**Which of the crystals that contain bismuth meets a set elastic constant C33**

Which of 11 crystals that contain bismuth has an elastic constant C33 of 115.27 GPa, within 6.00 GPa? To answer this, PBEsol calculations in the unnamed code were run for one candidate at a time.

For reference, the candidates' formation energies from earlier calculations were as follows.

<table>
<tr><th>candidate</th><th>structure</th><th>formation energy (eV/atom)</th></tr>
<tr><td>Ba3Bi2O6</td><td>I4/mmm</td><td>-2.067</td></tr>
<tr><td>Li2NbBiO6</td><td>R-3</td><td>-1.924</td></tr>
<tr><td>AlGaBi2</td><td>P3m1</td><td>0.095</td></tr>
<tr><td>Al2BiP</td><td>R3m</td><td>-0.112</td></tr>
<tr><td>Li4TaNb2BiO12</td><td>R3</td><td>-2.311</td></tr>
<tr><td>RbBiO2</td><td>R-3m</td><td>-1.291</td></tr>
<tr><td>CaLiBi</td><td>P4/nmm</td><td>-0.829</td></tr>
<tr><td>BiVO4</td><td>P4/nbm</td><td>-1.964</td></tr>
<tr><td>MnBiO3</td><td>R3c</td><td>-1.470</td></tr>
<tr><td>GaBiTeO6</td><td>P312</td><td>-1.419</td></tr>
<tr><td>AuBi</td><td>NiAs type</td><td>-0.063</td></tr>
</table>

Earlier results for crystals that contain bismuth showed that those with a higher formation energy mostly had a lower elastic constant C33. This trend guided the choice of candidates.

The first calculation, for Li4TaNb2BiO12, returned 241.17 GPa.

Since the value exceeded the target, Al2BiP was chosen for its higher formation energy of -0.112 eV/atom. Its result was 117.89 GPa.

With this result inside the tolerance, the crystal was identified and no further candidates were examined. The search used two runs.